## Search for the strain along [001] under uniaxial stress that gives MgZn3O4 (Pm) the wanted transverse strain

Here the question is at what strain along [001] under uniaxial stress the transverse strain of MgZn3O4 (Pm) comes to 0.3 % within 0.1 %, and it is answered by rigid-ion Morse calculations run in LAMMPS 22 Jul 2025. At -1.5, -0.75, +0.75 and +1.5 %, and at no other setting, runs could be performed.

At −1.5 %, the initial value is 0.6 %.

Because a crystal that is stretched in one direction usually shrinks across it, a result that is too high points to +0.75 % as the next setting. That run gives −0.3 %.

A straight line through the last two runs reaches the target at about −0.75 %. The nearest available setting is −0.75 %, which gives 0.3 %.

Since this is within the tolerance, no further runs are needed, and the search is complete after three runs.